This search looks for the biaxial strain in the (0001) plane at which CuAgCl2 (P3m1) has a minimum direct gap of 2.71 eV, within 0.01 eV. Each run uses PBE0 in VASP. The crystal structures were relaxed with PBE before these calculations. Runs are available only at -2.4, -1.2, 0, +1.2 and +2.4 %.

At 0 %, the first run gives 2.75 eV. The value is above the target. The direction is not yet known. A second run at +1.2 % gives 2.78 eV. A straight line through the last two results meets the target near −1.6 %. The run at −1.2 % gives 2.73 eV. From a straight line through the last two runs, the target lies at about −2.2 %. At −2.4 %, the nearest setting, the result is 2.71 eV. The target of 2.71 eV is reached within the tolerance. The search ends here after four runs.